### Selecting one of the crystals that contain copper by its density

Aim: to find which of 12 crystals that contain copper has a density of 4.10 g/cm³, within 0.20 g/cm³. The density is calculated with PBE in VASP 6.6.1, one candidate at a time.

For each candidate the mean atomic mass is known in advance. The table gives these values.

| candidate | structure | mean atomic mass (u) |
|---|---|---|
| Cu3AsP2Cl2 | Fmm2 | 49.80 |
| Cu6SnSb | P4/mmm | 77.72 |
| Zn3Cu3P4 | P-43m | 51.07 |
| Zn2CuO3 | Imm2 | 40.38 |
| Ti2CuPt | P4/mmm | 88.59 |
| CoCuSb4 | Fdd2 | 101.59 |
| NiCu | R-3m | 61.12 |
| RbTaCuN2 | P-4m2 | 71.60 |
| Cu4SeS | Amm2 | 60.87 |
| Cu2BC2 | I4/mmm | 32.38 |
| FeCuC2O6 | R-3 | 23.94 |
| MnNi4Cu3 | I4/mmm | 60.04 |

Within crystals that contain copper, the mean atomic mass and the density have so far tended to rise together, those with a higher mean atomic mass mostly having a higher density. This informs the selection. Zn3Cu3P4 is calculated first, giving a density of 5.00 g/cm³. Too high. Moving to a lower mean atomic mass, the search takes Zn2CuO3, whose mean atomic mass is 40.38 u, and obtains 5.48 g/cm³. Zn2CuO3 does not follow the working rule: its result lies further from the target. The mean atomic mass cannot be the whole story, so the search proceeds. Since the value lies above the target, FeCuC2O6 is chosen for its lower mean atomic mass of 23.94 u. Its result is 4.06 g/cm³. This crystal is therefore the one sought, and no further candidates are examined.